For CrRh3 (Cu3Au type), we vary the biaxial strain in the (001) plane and calculate the maximum atomic spin moment with r2SCAN in GPAW 26.7.0 until it meets 2.73 μB, within 0.01 μB. The available runs cover -2, -1, 0, +1 and +2 % and no other settings.

A first run at -2 % returns 2.61 μB.

Because the first run already sits at an extreme setting and its value is too low, the search can only move in one direction. The next run takes -1 % and yields 2.64 μB.

A linear estimate from the last two runs puts the target near +2.0 %. We run at +2 %, the closest available setting, and obtain 2.77 μB.

A straight line through the two latest results meets the target near +1.1 %, so the next run uses +1 % and returns 2.72 μB.

The target of 2.73 μB is met within the tolerance, so no further run is needed.